# Finding the pressure that gives Ti2AlBiO6 (P4/mmm) the wanted lattice parameter c

At what pressure does Ti2AlBiO6 (P4/mmm) reach a lattice parameter c of 7.666 Å, within 0.005 Å? To find out, I run calculations with PBEsol in VASP 6.6.1. For reference, the settings that can be run are 0, 2.5, 5, 7.5 and 10 GPa. Values in between cannot be computed directly.

I start at 0 GPa, which gives 7.767 Å. So far the result is too high. It is known that pressure usually shortens the lattice parameters. That points to 2.5 GPa as the next setting, and it gives 7.740 Å. Linearly, the last two runs point to about 9.4 GPa. The run at 10 GPa, as close as the settings allow, gives 7.665 Å. This lies within the tolerance of the target, so the search ends here.